**Finding a crystal with a wanted effective electron mass among crystals that contain boron**

Using r2SCAN+D3(BJ) in VASP 6.6.1, I calculated the effective electron mass for one candidate at a time, to find which of 10 crystals that contain boron reaches 0.514 mₑ within 0.010 mₑ.

The following table gives the minimum direct gap of the candidates, taken from earlier calculations.

| candidate | structure | minimum direct gap (eV) |
|---|---|---|
| AlBN2 | Pmm2 | 2.926 |
| GaBAsN | Amm2 | 1.971 |
| B2PN | Cmm2 | 1.239 |
| B4PN3 | R-3m | 3.212 |
| InB6N7 | Fmm2 | 3.886 |
| AlBAsN | P-6m2 | 0.845 |
| AlGa2BN4 | Pmm2 | 2.761 |
| AlB6N7 | Fmm2 | 4.237 |
| GaB7P8 | Pmm2 | 0.779 |
| GaB4As2N3 | Cm | 1.772 |

Among crystals that contain boron, a larger minimum direct gap has mostly gone together with a larger effective electron mass in earlier results, and this guided the search. The search began with AlBAsN, which gave 0.188 mₑ. That is too low, so I took a crystal with a larger minimum direct gap next: InB6N7, with a minimum direct gap of 3.886 eV. It gave 0.502 mₑ. Joining the last two results by a straight line suggests a minimum direct gap of about 4.002 eV. I took AlB6N7 (4.237 eV), the nearest of those left, and obtained 0.511 mₑ. This crystal is therefore the one sought, found after three runs.